### Screening crystals of two elements for a chosen effective electron mass

Task: among 12 crystals of two elements, find one whose effective electron mass is 0.47 mₑ, within 0.01 mₑ. Candidates are computed one after another. We use SCAN in GPAW. Each candidate's minimum direct gap was calculated before. The values are listed here.

```
candidate	minimum direct gap (eV)
InF (rock salt)	1.14
LiCl (rock salt)	7.27
RbN3 (P4/mmm)	4.26
MgSe (rock salt)	3.44
CsI (CsCl type)	4.57
Li3P (P6_3/mmc)	2.53
KI (rock salt)	4.59
Rb3Sb (Fm-3m)	1.17
SiC (zinc blende)	5.05
CsF (rock salt)	6.20
CsBr (CsCl type)	5.18
TlF (rock salt)	2.25
```

We limit the rule to crystals of two elements. For these, earlier results show that a larger minimum direct gap mostly means a larger effective electron mass. The next candidate is chosen accordingly.

The search begins with CsI. It gives 0.30 mₑ.

The value falls short of the target. We pick a larger minimum direct gap. LiCl has 7.27 eV and yields 0.47 mₑ.

This crystal fits. The search is complete after two runs.